This memo covers a search through 13 films that contain tellurium for an ionisation energy of 5.626 eV, with a tolerance of 0.070 eV. I run PBEsol calculations in the unnamed plane-wave code on one candidate at a time.

The candidates and their band gaps, taken from earlier calculations, are listed below.

```
candidate,crystal structure,film,band gap (eV)
Bi2TeO2(101),I4/mmm,11.4 Å,0.575
RbTlTe(010),Pnma,7.7 Å,1.075
Mg2Zn3Te5(010),R3m,4.4 Å,2.637
Cs2TeCl6(111),Fm-3m,12.1 Å,2.655
MgCd3Te4(11-20),R3m,9.2 Å,1.665
PtSnTe4(110),Imma,5.7 Å,0.492
Zn4BeTe2Se3(100),Imm2,8.1 Å,1.738
Cu2SiTe3(100),Imm2,4.2 Å,0.639
CdPb3Te4(11-20),R-3m,9.0 Å,0.820
MgZn4Te5(11-20),R3m,8.7 Å,1.939
Mg5Zn5Te6S4(110),–,"11 Å, S at the surface",1.510
MgHgTe2(110),I-42d,6.8 Å,1.522
Al2TeC(11-20),R3m,7.2 Å,0.781
```

For films that contain tellurium, earlier results link a larger band gap to a higher ionisation energy in most cases. That guided which candidate I took. For PtSnTe4(110), the first candidate, I get 4.895 eV. That is too low, so the next candidate should have a larger band gap. I chose Mg5Zn5Te6S4(110), whose band gap is 1.510 eV. It gives 5.464 eV. A straight line through the last two results puts the target at a band gap of about 1.800 eV. Of the remaining candidates, Zn4BeTe2Se3(100) comes nearest (1.738 eV), and it gives 5.306 eV. With Zn4BeTe2Se3(100) the result moved away from the target. So band gap alone does not settle it, and I continue. Since the result is below the target, I picked a crystal with a larger band gap: MgZn4Te5(11-20), at 1.939 eV. It gives 5.316 eV. Since the result is below the target, I picked a crystal with a larger band gap: Mg2Zn3Te5(010), at 2.637 eV. It gives 5.637 eV. This crystal meets the criterion, so I stopped after five runs.